## Finding the strain along [010] under uniaxial stress that gives Mo4Te5S3 (Cm) a chosen density

Runs with rVV10 in the unnamed plane-wave code are used to find the strain along [010] under uniaxial stress that brings the density of Mo4Te5S3 (Cm) to 6.525 g/cm³, within 0.009 g/cm³. The choice is limited to -3.6, -2.4, -1.2 and 0 %, since runs are possible only there.

The first run, at -1.2 %, gives 6.544 g/cm³. So far the result is too high, and stretching a crystal usually lowers its density. The search therefore continues with 0 %, giving 6.499 g/cm³. No setting meets the target of 6.525 g/cm³. It lies between the results for -1.2 % and 0 %, and the closer of these is -1.2 % with 6.544 g/cm³. Linear interpolation places the target near -0.7 %.